The aim is to find the biaxial strain in the (0001) plane that brings the mean nearest-neighbour distance of LuScO3 (P3m1) to 2.128 Å, within 0.001 Å. This is done by a sequence of calculations with LDA in GPAW 26.7.0. The settings open to calculation are restricted to 0, +0.8, +1.6 and +2.4 %.

The search is begun at 0 %, where 2.123 Å is obtained. The value obtained so far is too low. Since stretching a crystal usually moves its atoms apart, the next run is made at +0.8 %, which gives 2.128 Å. With this result the target of 2.128 Å is reached within the tolerance, and the search is ended.